Which of 10 crystals that contain silicon has a Debye temperature of 261 K, within 8 K? The Debye temperature is calculated for one candidate at a time, with SevenNet-l3i5 in SevenNet 0.13.0. The mean nearest-neighbour distance of every candidate is known from earlier calculations. It is listed in the following table.

| candidate | structure | mean nearest-neighbour distance (Å) |
|---|---|---|
| CoNi2IrSi8 | P2/m | 2.332 |
| PdPtSi | Pm | 2.450 |
| Si3Ge | P-4m2 | 2.385 |
| Ni3RuSi3Ge | Pm | 2.341 |
| V2CoNiSiGe | I2_12_12_1 | 2.347 |
| ZrHfCoNi3Si4 | P2 | 2.379 |
| HfMoSiC | R3m | 2.309 |
| Ru4SiGe3 | R3 | 2.430 |
| Ti6VSiC4 | P-6m2 | 2.215 |
| Ru4Si3Ge | R3 | 2.406 |

In crystals that contain silicon, the mean nearest-neighbour distance and the Debye temperature mostly move in opposite directions, as earlier results show. Those with a larger mean nearest-neighbour distance thus tend to have a lower Debye temperature. This guided the search.

The search begins with V2CoNiSiGe, which gives 348 K.

The result is above the target. So the next candidate has a larger mean nearest-neighbour distance: Ru4Si3Ge, at 2.406 Å. It gives 347 K.

This exceeds the target. PdPtSi is chosen next, since its mean nearest-neighbour distance of 2.450 Å is larger. The result is 203 K.

By a linear estimate, the target lies at a mean nearest-neighbour distance of about 2.432 Å. The nearest candidate left is Ru4SiGe3 (2.430 Å). It gives 313 K.

Of the values computed in four runs, the one for Ru4SiGe3 (313 K) came closest. By those results and the search rule, the wanted crystal should have a mean nearest-neighbour distance between 2.430 Å and 2.450 Å. No untried candidate falls there, so the search ends without a result.